## Adjustment of share of Al replaced by Sc to meet a band gap specification for AlN (P4_2/mnm)

Question: at which share of Al replaced by Sc does the band gap of AlN (P4_2/mnm) reach 2.87 eV, within 0.08 eV? Calculations with r2SCAN in the unnamed plane-wave code are used to answer it. Only the following settings can be checked: 0, 25, 50, 75 and 100 %.

Starting at 75 % yields 2.69 eV. Since the value is too low and the direction is not yet known, a second run was made at 25 %. It gives 3.55 eV. The target lies between the results at 25 % and 75 %, so 50 %, between the two, is next. It gives 2.88 eV. That is within tolerance of the target, so the search stops here. For reference, interpolation gives about 51.3 % as the setting for exactly 2.87 eV.